Biaxial strain in the (0001) plane as a control on the density of BiSe (P-3m1)

This section traces a search for the biaxial strain in the (0001) plane at which the density of BiSe (P-3m1) equals 8.126 g/cm³, within 0.010 g/cm³, based on PBE+D3(BJ) calculations performed in CP2K. It should be kept in mind that the calculations were restricted to -1.6, -0.8, 0, +0.8 and +1.6 %.

A first calculation at 0 % gives a value of 8.155 g/cm³. The current value is too high, and the physics offers a clear guide here: stretching a crystal usually lowers its density. Following this, the search turns to +1.6 %, where the value is 8.046 g/cm³. The last two runs, joined by a straight line, point to roughly +0.43 %. At +0.8 %, the closest setting available, the value is 8.099 g/cm³. No available setting meets the target of 8.126 g/cm³ within the tolerance. The results for the neighbouring settings 0 % and +0.8 % bracket it, but both miss. Of the two, +0.8 % comes closest, giving 8.099 g/cm³, and linear interpolation places the target at roughly +0.41 %.